The runs below search for the biaxial strain in the (0001) plane that gives ScGe2SbTe5 (P3m1) a mean nearest-neighbour distance of 2.9622 Å, allowing 0.0020 Å either way. They were done with rev-vdW-DF2 in VASP. Within this data set, results can only be looked up at 0, +1, +2 and +3 %.

The first setting tried is 0 %, and the result is 2.9315 Å. The value so far is too low. Since stretching a crystal usually moves its atoms apart, the next run uses +1 %, which gives 2.9420 Å.

A linear estimate from the last two runs gives about +2.9 %. The next run is therefore at +3 %, the nearest available setting, and the result is 2.9633 Å. The result is within the tolerance, so the search stops here.

All runs from this section appear in the table that follows, listed in the order they were made.

| strain (%) | mean nearest-neighbour distance (Å) |
|---|---|
| 0 | 2.9315 |
| 1 | 2.9420 |
| 3 | 2.9633 |